### Finding a crystal with a wanted electronic permittivity among crystals of three elements

Among 12 crystals of three elements, I looked for one with an electronic permittivity of 5.0, within 0.2, calculating the electronic permittivity with PBE in the unnamed code for one candidate at a time. Earlier calculations provide the minimum direct gap for all of the candidates, which I list here.

```
candidate          minimum direct gap (eV)
YGaN2 (P-4m2)                        1.665
BaSrO2 (R-3m)                        2.685
Rb2ZrCl6 (Fm-3m)                     3.638
HfSnO4 (I4_1/amd)                    2.510
GaCuO2 (P6_3/mmc)                    1.470
HfSi2N4 (Cc)                         2.040
SrClF (P4/nmm)                       5.946
MgCdTe2 (I-42d)                      1.451
Sc2HgS4 (P-42m)                      1.587
Si7SnC8 (Pm)                         1.583
HfSiO4 (F-43m)                       4.766
Rb2SnCl6 (Fm-3m)                     2.526
```

To choose the next candidate, I relied on earlier results for crystals of three elements: those with a larger minimum direct gap mostly show a lower electronic permittivity.

1. For Rb2SnCl6, the first candidate, the result was 2.7.
2. Since this falls short of the target, I turned to a crystal with a smaller minimum direct gap, namely MgCdTe2 (1.451 eV), and obtained 6.8.
3. A straight line through the last two results puts the target at a minimum direct gap of about 1.923 eV. Of the candidates left, HfSi2N4 comes nearest, at 2.040 eV, and it gave 6.3.
4. As the value was too high, I moved to HfSnO4, whose minimum direct gap of 2.510 eV is larger. It gave 4.9.

That result identifies the crystal I was looking for, and no further candidates were examined.